Calculations with GLLB-SC in GPAW 26.7.0 were made to find at which strain along the line at right angles to a shortest lattice vector under uniaxial stress the minimum direct gap of WTeSe (single layer) would come to 1.829 eV, with a tolerance of 0.010 eV. Relaxation of the crystal structures had been carried out earlier, with PBEsol. No settings other than -1, 0, +1 and +2 % could be used for the runs.

At 0 %, the first calculation yielded 1.995 eV. As the result lay above the target and the direction was not yet known, a second run was made at +1 %. This gave 1.913 eV. A linear estimate from the last two runs placed the target near +2.0 %. The run was made at the nearest available setting, +2 %, and gave 1.835 eV. It fell within the tolerance, so the search stopped at this point.